Among 14 iodine-doped crystals, the aim is one with a substitution energy of -0.5 eV, give or take 0.1 eV. The substitution energy is calculated with MACE-MPA-0+D3(BJ) in MACE for one candidate after another.

The table below lists the distance to the site's neighbours of each candidate, taken from earlier calculations.

| candidate | crystal structure | defect | mean distance to neighbours (Å) |
|---|---|---|---|
| W3MoSe5S3 | P3m1 | I-doped, cell of 36 atoms | 2.7330 |
| GaTlSeS | P3m1 | I-doped, cell of 32 atoms | 2.7677 |
| Bi2Te2S | R-3m | I-doped, cell of 35 atoms | 3.2229 |
| LiInAsCl | R3m | I-doped, cell of 28 atoms | 2.8185 |
| Zn3Cd3TeSe5 | P3m1 | I-doped, cell of 36 atoms | 2.9042 |
| BiSb5Te6 | P3m1 | I-doped, cell of 36 atoms | 3.2014 |
| Sn2SeS3 | P3m1 | I-doped, cell of 24 atoms | 3.0465 |
| ZrHfSe4 | P-3m1 | I-doped, cell of 36 atoms | 2.9876 |
| KLiTe | P4/nmm | I-doped, −1% biaxial strain in the (001) plane, cell of 24 atoms | 3.1224 |
| ScSbTeSe2 | R3m | I-doped, cell of 35 atoms | 3.1193 |
| Zr2Hf3SeS9 | Cm | I-doped, cell of 30 atoms | 2.9501 |
| Sb2Se3 | Pnma | I-doped, cell of 40 atoms | 3.1737 |
| SnSe2 | CdI2 type | I-doped, cell of 27 atoms | 3.0490 |
| GaInSeS | R3m | I-doped, cell of 28 atoms | 2.8046 |

Earlier results for iodine-doped crystals show that those with a larger distance to the site's neighbours mostly have a lower substitution energy, which helps guide the choice. To begin, I-doped Zn3Cd3TeSe5 is calculated. Its substitution energy is 0.4 eV. Too high, then. Next is I-doped Bi2Te2S, whose distance to the site's neighbours of 3.2229 Å is larger, and it yields -0.5 eV. That matches the target of -0.5 eV, so this crystal is the one sought.